Among 9 crystals of space group Pm-3m, one with an elastic constant C44 of 21.53 GPa, within 3.00 GPa, is sought. Calculations use PBEsol in Quantum ESPRESSO 7.5, one candidate per run. Earlier calculations provide the following mean nearest-neighbour distances for the candidates.

```
candidate  mean nearest-neighbour distance (Å)
AlFe3B                                    2.04
NbSe                                      2.49
K3SF                                      2.70
Cr3AlN                                    2.05
Sr3SnO                                    2.76
Mg3GaN                                    2.31
Mg3GaP                                    2.62
Mg3GaAs                                   2.69
NbSi3N4                                   2.14
```

In earlier results for crystals of space group Pm-3m, the mean nearest-neighbour distance and the elastic constant C44 mostly move in opposite directions. A candidate with a larger mean nearest-neighbour distance is therefore expected to have a lower elastic constant C44.

Starting with K3SF, the calculated elastic constant C44 is 10.97 GPa. The result is below target. Next is Mg3GaAs, with a smaller mean nearest-neighbour distance of 2.69 Å, giving 8.58 GPa. The result for Mg3GaAs moved away from the target, against the rule of thumb. Mean nearest-neighbour distance is not the only factor. Mg3GaP follows, chosen for its smaller mean nearest-neighbour distance of 2.62 Å. Result: 13.59 GPa. The last two results, joined by a straight line, point to a mean nearest-neighbour distance of about 2.51 Å. Next is NbSe (2.49 Å): 20.97 GPa. That meets the target within the tolerance. This crystal is the one sought, and the search ends here.